## Identifying a crystal of specified electron affinity among films that contain sulfur

Calculations with LDA, performed in GPAW for one candidate at a time, are used to find which of 15 films that contain sulfur has an electron affinity of 4.7 eV to within 0.1 eV. Structural relaxation was carried out beforehand with a different method, r2SCAN. The table below lists the band gap of the candidates, taken from earlier calculations.

```
candidate       crystal structure    film  band gap (eV)
InBiS2(010)                P2_1/m  11.1 Å            0.3
Zn3TeSeS(100)                Imm2   4.0 Å            2.0
Pb4Te2SeS(010)               C2/m   4.4 Å            1.4
CdHg4S5(100)                 Imm2   8.3 Å            0.8
HfSnS4(110)                  Imma   7.7 Å            0.8
SnPbTeS(100)                 Pmmn   8.7 Å            0.5
TlS(100)                   I4/mcm   7.7 Å            1.3
Ca3SeS2(11-20)              P-6m2   8.0 Å            2.1
TlBS3(010)                 P2_1/c   5.9 Å            2.0
Li2SO4(001)                P2_1/c   7.9 Å            5.8
AgGaS2(110)                 I-42d   4.1 Å            2.4
GaInS3(100)                  C2/m   8.0 Å            1.3
YTlS2(11-20)                 R-3m   7.9 Å            1.8
Zn2BeS3(11-20)               P3m1   7.3 Å            2.8
CuInS2(110)                 I-42d   7.8 Å            0.7
```

Earlier results for films that contain sulfur show that those with a larger band gap mostly have a smaller electron affinity. This guides the choice of candidates. For HfSnS4(110), the first candidate, the electron affinity comes out as 5.6 eV. This is too high, so a crystal with a larger band gap is taken next. The choice is YTlS2(11-20), with a band gap of 1.8 eV, and it gives 3.3 eV. As the result falls short of the target, the next candidate should have a smaller band gap. TlS(100), at 1.3 eV, is chosen and yields 4.6 eV. TlS(100) meets the target with 4.6 eV, after three runs.